Which biaxial strain in the (10-10) plane gives MoP (WC type) the wanted density

At which biaxial strain in the (10-10) plane does the density of MoP (WC type) reach 7.28 g/cm³, within 0.01 g/cm³? We answer this with SevenNet-l3i5 calculations in SevenNet. Runs are restricted to -2, -1, 0, +1 and +2 %, and no other settings can be requested.

We start at +1 % and obtain 7.16 g/cm³.

Stretching a crystal usually lowers its density. With the value so far too low, the search continues at -1 %, which yields 7.27 g/cm³.

This is within the tolerance, so the search ends.